# Screening crystals of space group Pm-3m by maximum zone-centre phonon frequency without LO shift

Which of 8 crystals of space group Pm-3m has a maximum zone-centre phonon frequency without LO shift of 622.9 cm⁻¹, within 9.0 cm⁻¹? The maximum zone-centre phonon frequency without LO shift is calculated with PBEsol in the unnamed code for one candidate at a time. For each candidate, earlier calculations give the bulk modulus shown in the table.

\begin{tabular}{lr}
\hline
candidate & bulk modulus (GPa) \\
\hline
Ta3WC4 & 355.52 \\
Y3GaO & 92.98 \\
Sc3CuO & 112.84 \\
Hf4O & 149.59 \\
Ti3CdN & 170.06 \\
Y3InO & 89.75 \\
Y3AlO & 91.54 \\
GaCd3N & 74.34 \\
\hline
\end{tabular}

For crystals of space group Pm-3m, earlier results indicate that the maximum zone-centre phonon frequency without LO shift is mostly higher where the bulk modulus is higher. The search uses this as a guide.

To begin with, GaCd3N is calculated and yields 370.0 cm⁻¹.

Too low a result calls for a higher bulk modulus, and Ta3WC4, with 355.52 GPa, gives 638.2 cm⁻¹.

Next, because the value is too high, comes Ti3CdN, whose bulk modulus of 170.06 GPa is lower. Its result is 628.7 cm⁻¹.

Since this is within the tolerance of the target value, this crystal is the one that was looked for, found after three runs.